### Finding a crystal with a target band gap among crystals that contain magnesium

We screen 12 crystals that contain magnesium for a band gap of 1.942 eV, allowing 0.100 eV, with sequential revTPSS calculations in VASP 6.6.1. All calculations use structures that we first relax with PBE. The candidates and their known mean atomic mass are as follows.

| candidate | structure | mean atomic mass (u) |
|---|---|---|
| Mg4AuBi2Sb3 | Pm | 108 |
| MgO | Pm-3n | 20 |
| ScAlMgO4 | R3m | 23 |
| Mg2SiSnAs4 | C2 | 62 |
| Mg3ZnO4 | Cmmm | 25 |
| Mg4AgBi2Sb3 | Pm | 99 |
| Mg2SiSnN4 | C2 | 31 |
| LiMgInNi | F-43m | 51 |
| MgO2 | fluorite | 19 |
| NaLaMgMoO6 | F-43m | 38 |
| MgSnP2 | I-42d | 51 |
| RbLaMgMoO6 | F-43m | 44 |

The choice of candidates follows a trend seen in earlier results for crystals that contain magnesium. In these, a higher mean atomic mass usually comes with a smaller band gap. We start with Mg3ZnO4 and obtain a band gap of 3.192 eV. A higher mean atomic mass should lower the result, so we calculate LiMgInNi, with 51 u, and find 0.000 eV. A straight line through the last two results puts the target at a mean atomic mass of about 35 u. Of the remaining candidates, NaLaMgMoO6 comes closest (38 u) and gives 1.956 eV. The calculation for NaLaMgMoO6 gives 1.956 eV and thus meets the target.